### Strain along [001] under uniaxial stress as a control parameter for the transverse strain of Si4GeC3 (Cm)

For Si4GeC3 (Cm), the strain along [001] under uniaxial stress is varied until the transverse strain comes within 0.1 % of 0.3 %, with each setting calculated in GPAW at the PBEsol level. Runs are restricted to the settings -2, -1, +1 and +2 %.

The search is started at +1 %, where −0.3 % is found. The value obtained so far is too low. Since a crystal that is stretched in one direction usually shrinks across it, the next run is made with −2 %, which gives 0.5 %. A linear estimate places the target at about −1.2 %. Since −1 % is the nearest setting available, the next run is made there, with a result of 0.2 %. With this result inside the tolerance, the search is complete after three runs.

All runs described above are listed in the table below in the order in which they were carried out.

```
strain (%)  transverse strain (%)
1                            −0.3
−2                            0.5
−1                            0.2
```